Task: find which of 10 crystals that contain indium has a maximum zone-centre phonon frequency without LO shift of 576.2 cm⁻¹, within 20.0 cm⁻¹. Maximum zone-centre phonon frequency without LO shift is calculated one candidate at a time with r2SCAN in the unnamed code.

For each candidate, the bulk modulus is available from earlier calculations. The values are as follows.

| candidate | structure | bulk modulus (GPa) |
|---|---|---|
| Sc5InN6 | P-3m1 | 208.96 |
| In3AsPN | P3m1 | 73.77 |
| In2CuAu | P-3m1 | 84.68 |
| InCuAg | half-Heusler | 81.46 |
| MgGaInTe4 | I-4 | 27.49 |
| GaIn2AsN2 | Imm2 | 111.90 |
| AlGa2In3N6 | P3m1 | 163.24 |
| Sc5InN6 | P2/m | 208.31 |
| NbInPb2O6 | Amm2 | 96.24 |
| AlGa3In2Sb6 | P3m1 | 48.82 |

For crystals that contain indium, earlier results link a higher bulk modulus to a higher maximum zone-centre phonon frequency without LO shift in most cases. This trend guides which candidate comes next.

The search starts with In2CuAu: maximum zone-centre phonon frequency without LO shift is 201.0 cm⁻¹. The result is below target. Next is Sc5InN6 (P2/m), with a higher bulk modulus of 208.31 GPa, giving 652.8 cm⁻¹. To bring the value down, AlGa2In3N6 (bulk modulus 163.24 GPa, so lower) is tried: 767.2 cm⁻¹. The rule of thumb fails for AlGa2In3N6: its result is further from the target. Factors besides bulk modulus play a part. GaIn2AsN2 follows, chosen for its lower bulk modulus of 111.90 GPa. Result: 570.5 cm⁻¹. That meets the target within the tolerance. This crystal is the one sought, and the search ends here.